## A crystal among crystals that contain nickel with the target density

Here is how I searched 13 crystals that contain nickel for a density of 10.321 g/cm³, to within 0.300 g/cm³. Each candidate was calculated separately with rev-vdW-DF2 in VASP. The table below gives the mean atomic mass of each candidate, known before the search.

```
candidate            mean atomic mass (u)
NiBrF (R3m)                         52.53
NiSbO3 (P4mm)                       45.69
NiHg2 (P4/mmm)                     153.29
Ni2Pd2SiGe (P4mm)                   71.82
Al3NiW (I4mm)                       64.70
NiPt3Se4 (R3m)                     119.98
InNiSi (I4mm)                       67.20
Ni2Ru2SiGe (P4mm)                   70.04
NiRu5 (P-6m2)                       94.01
Ni2SbTe2 (P6_3/mmc)                 98.87
Al3Ni (Pmmm)                        34.91
Ni11Ge2Se4 (P4mm)                   65.10
NiICl (R3m)                         73.68
```

I chose with one rule in mind: for crystals that contain nickel, earlier results show the mean atomic mass and the density mostly rise together, so a higher mean atomic mass points to a higher density.

For NiHg2, my first calculation, I got 12.913 g/cm³. The result exceeded the target, and a candidate with a lower mean atomic mass was chosen, NiPt3Se4 at 119.98 u. This gave 10.460 g/cm³. So this one fits, and I did not need to look further.